**Adjusting the biaxial strain in the (001) plane to set the density of In3P2N (Pm)**

The question here is which biaxial strain in the (001) plane brings the density of In3P2N (Pm) to 5.36 g/cm³ within 0.01 g/cm³, and we address it with PET-OMat-S in UPET 0.3.1. Runs were possible at -2.4, -1.6, -0.8 and 0 % and at no other settings, which limits the question to these points.

A first calculation at -1.6 % gives 5.29 g/cm³. The value so far was too low. Because stretching a crystal usually lowers its density, the next run used -2.4 %, which gave 5.35 g/cm³. That is close enough to the target of 5.36 g/cm³, and the search is complete after two runs.